# Volume per atom of Ta2WMoS8 (P3m1) as a function of pressure

This search uses rev-vdW-DF2 in CP2K to find out at which pressure the volume per atom of Ta2WMoS8 (P3m1) comes to 17.716 Å³, within 0.040 Å³. For this, the options are 0, 1, 2 and 3 GPa, with nothing outside that list.

First up is 0 GPa, giving 18.561 Å³. 1 GPa comes next, because the value is too high and pressure lowers the volume per atom. This run gives 18.221 Å³. Since the last step helped but fell short, we continue to 2 GPa. The result is 17.936 Å³. Using a straight line through the two latest runs, the estimate is about 2.8 GPa. The nearest setting available is 3 GPa. Result: 17.689 Å³. That is within tolerance of the target, so the search stops here after four runs.